The aim here is to find the share of O replaced by N at which the lattice parameter a of KTaO3 (cubic perovskite) reaches 4.0418 Å, within 0.0010 Å. Calculations with MACE-MPA-0 in MACE provide the answer. Runs are available at 0, 4.17, 8.33 and 16.67 % and at no other settings.

At 0 %, the opening run comes out at 4.0305 Å. Since the opening run was already at an extreme setting and fell short, the search could only move in one direction from there. It turned next to 4.17 %, which yields 4.0365 Å. On a linear estimate, the target lies at about 7.9 %. The nearest setting that can be used is 8.33 %, and it gives 4.0416 Å. That is within the tolerance, so the search ends there, after three runs.